# Identifying a crystal of specified band gap among crystals that contain selenium

The task is to identify which of 13 crystals that contain selenium has a band gap of 2.8 eV, within 0.2 eV. The band gap is calculated with evGW0@PBEsol in VASP, one candidate at a time. All structures were first relaxed using HSE06+D3, and the present calculations were performed on these relaxed structures.

For all candidates, the mean atomic mass is available in advance, as shown below.

| candidate | structure | mean atomic mass (u) |
|---|---|---|
| InSe | P6_3/mmc | 96.90 |
| Se2C | Pa-3 | 56.65 |
| H2SeC4N | P2_1/c | 17.88 |
| Se2C | Cmce | 56.65 |
| InSe | R-3m | 96.90 |
| Mg2Al2Se5 | P-3m1 | 55.27 |
| In8Se7S | R3m | 93.96 |
| Ga8Se5S3 | P3m1 | 65.55 |
| In8Se5S3 | Cm | 88.10 |
| Se2C | rutile | 56.65 |
| In8SeS7 | R3m | 76.37 |
| Se2C | P4_2/mnm | 56.65 |
| Se2C | Pbcn | 56.65 |

For crystals that contain selenium, earlier results indicate that the band gap is mostly smaller where the mean atomic mass is higher. This trend is used to choose the next candidate. H2SeC4N is calculated first. Its band gap is 5.0 eV. Since the result is too high, the search moves to a higher mean atomic mass. The candidate Mg2Al2Se5, whose mean atomic mass is 55.27 u, gives 2.7 eV. The search among the crystals is therefore complete, with this crystal meeting the target of 2.8 eV.